Finding a crystal with a wanted mean nearest-neighbour distance among crystals with the rock-salt structure

Here we look for a crystal with a mean nearest-neighbour distance of 2.1317 Å, within 0.0300 Å, among 12 crystals with the rock-salt structure. One candidate at a time is calculated with PET-OMAD-S using UPET.

As a starting point, the known mean atomic mass of every candidate is listed in the table below.

```json
[
  {"candidate": "YS", "mean atomic mass (u)": 60.5},
  {"candidate": "GaSi", "mean atomic mass (u)": 48.9},
  {"candidate": "ZrAs", "mean atomic mass (u)": 83.1},
  {"candidate": "ZrB", "mean atomic mass (u)": 51.0},
  {"candidate": "BP", "mean atomic mass (u)": 20.9},
  {"candidate": "BN", "mean atomic mass (u)": 12.4},
  {"candidate": "BAs", "mean atomic mass (u)": 42.9},
  {"candidate": "SbTe", "mean atomic mass (u)": 124.7},
  {"candidate": "VB", "mean atomic mass (u)": 30.9},
  {"candidate": "TaB", "mean atomic mass (u)": 95.9},
  {"candidate": "NiS", "mean atomic mass (u)": 45.4},
  {"candidate": "AgBr", "mean atomic mass (u)": 93.9}
]
```

For crystals with the rock-salt structure, earlier results show a common pattern: when the mean atomic mass is higher, the mean nearest-neighbour distance is mostly larger as well. Let's use that to pick candidates. First on the list is TaB, which gives a mean nearest-neighbour distance of 2.2844 Å. That is too high, so next is a crystal with a lower mean atomic mass: ZrAs, at 83.1 u. It gives 2.7020 Å. The result for ZrAs moved away from the target, against the rule of thumb. So mean atomic mass is not all that counts, and the search continues. Because the result is too high, we choose BP, whose mean atomic mass of 20.9 u is lower. Its result is 2.1407 Å. That value is close enough to the target of 2.1317 Å, and this crystal is the one the search was after. It took three runs.